Target: a Debye temperature of 180 K, within 5 K. Candidates: 11 crystals that contain palladium. Method: MACE-MPA-0 in MACE, one candidate per run.

The table below gives the mean atomic mass for each candidate.

| candidate | mean atomic mass (u) |
|---|---|
| PdAs2 (C2/c) | 85.4 |
| Pd4Si3Ge (Pm) | 72.8 |
| In3Pd8Bi (P-6m2) | 117.1 |
| NiPd2PtGe4 (Pm) | 94.6 |
| PdPt3Si8 (C2/m) | 76.4 |
| FePd3 (I4/mmm) | 93.8 |
| MnFe4Co6Ni4Pd (Fmmm) | 60.8 |
| NiPdGe (Pmn2_1) | 79.2 |
| PdPtSiGe (Pm) | 100.6 |
| Co2PdPt (P2_1/m) | 104.8 |
| Fe2Co2Pd (R3m) | 67.2 |

Earlier results for crystals that contain palladium show that those with a higher mean atomic mass mostly have a lower Debye temperature. This guides the choice of candidates.

Pd4Si3Ge is calculated first and gives 354 K.

Too high. Moving to a higher mean atomic mass, the next run is In3Pd8Bi (mean atomic mass 117.1 u), with a result of 180 K.

With this result the target of 180 K is met. This is the crystal sought.